Using rigid-ion Morse in LAMMPS, runs at several settings of the biaxial strain in the (001) plane are made until the density of MgZn5O6 (Cm) lies within 0.007 g/cm³ of 5.225 g/cm³. The available settings are limited to -1.6, -0.8, 0, +0.8 and +1.6 %.

A first calculation at 0 % gives 5.289 g/cm³. The value so far is too high. Since stretching a crystal usually lowers its density, the next setting is +0.8 %, which gives 5.256 g/cm³. A straight line through the two latest runs meets the target at roughly +1.55 %. The next run is therefore at +1.6 %, the nearest available setting, giving 5.226 g/cm³. This meets the target of 5.225 g/cm³ within the tolerance, and no further runs are needed.